This memo tracks a search through 12 selenium-doped crystals for a substitution energy of 0.854 eV, within 0.200 eV. Each candidate is run separately with PBEsol in Quantum ESPRESSO 7.5. Earlier calculations give the following change in volume per atom for each candidate.

| candidate | crystal structure | defect | change in volume (%) |
|---|---|---|---|
| Pb2TeS | R-3m | Se-doped, cell of 28 atoms | 0.72 |
| TaNb5As3P3 | C2 | Se-doped, cell of 36 atoms | 0.59 |
| HfTiN2 | P4/mmm | Se-doped, cell of 32 atoms | 4.57 |
| GaP | zinc blende | Se-doped, cell of 32 atoms | 1.03 |
| GaAlAs2 | P-4m2 | Se-doped, cell of 32 atoms | 1.00 |
| VTl3S4 | I-43m | Se-doped, cell of 32 atoms | 0.55 |
| MgZnCdTe3 | P6_3mc | Se-doped, cell of 36 atoms | -1.25 |
| AlGa4N5 | I-4 | Se-doped, cell of 30 atoms | 5.91 |
| Al2Ga2PN3 | P3m1 | Se-doped, cell of 32 atoms | 1.47 |
| Tl3AsS3 | R3m | Se-doped, cell of 28 atoms | -0.71 |
| Ga4As3N | P-43m | Se-doped, cell of 32 atoms | 0.47 |
| Si3N4 | P6_3/m | Se-doped, cell of 28 atoms | 5.14 |

Among selenium-doped crystals, those with a larger change in volume per atom mostly have a higher substitution energy as well, judging by earlier results. That shapes which candidate we try.

We start with Se-doped VTl3S4. Its substitution energy is 0.217 eV. The result is below target, so a larger change in volume per atom is called for. Se-doped GaP has 1.03 % and comes out at 0.834 eV. So this is the one, and the search ends here.